Search over biaxial strain in its plane for the band gap of MoSe2 (single layer)

The aim is the biaxial strain in its plane at which MoSe2 (single layer) has a band gap of 1.142 eV, within 0.020 eV. Runs with PBEsol in PySCF are used to find it. Geometries were taken from a prior relaxation with r2SCAN. The available settings are limited to 0, +0.75, +1.5 and +2.25 %.

Starting at 0 % gives a value of 1.457 eV.

With the extreme setting, the first result was too high. The search therefore continued on the one remaining side with +0.75 %, which gave 1.384 eV.

Continuing in the same direction, the next run at +1.5 % gives 1.305 eV.

Still short of the target after a step in the right direction, the search moves on to +2.25 %: 1.155 eV.

This lies within the tolerance of the target, so the search ends.

The following table gives every run described above, in order of execution.

| strain (%) | band gap (eV) |
|---|---|
| 0 | 1.457 |
| 0.75 | 1.384 |
| 1.5 | 1.305 |
| 2.25 | 1.155 |